At which biaxial strain in the (0001) plane does the band gap of Mo2Te3Se (P3m1) come to 0.641 eV, within 0.010 eV? This is determined from SCAN calculations carried out in GPAW 26.7.0. The calculations were performed on structures relaxed beforehand with rev-vdW-DF2. Within the present scheme, calculations are possible exclusively at -0.75, 0, +0.75 and +1.5 %.

The search begins at 0 %, where the value is 0.709 eV. As the result is too high and its dependence on the setting is not yet known, a second run follows at -0.75 %, which yields 0.741 eV.

A straight line through the last two runs reaches the target at about +1.59 %. The nearest available setting, +1.5 %, gives 0.515 eV. The results at 0 % and +1.5 % lie on opposite sides of the target. At +0.75 %, between these two settings, the value is 0.638 eV. The target, 0.641 eV, is thus reached within the tolerance after four runs.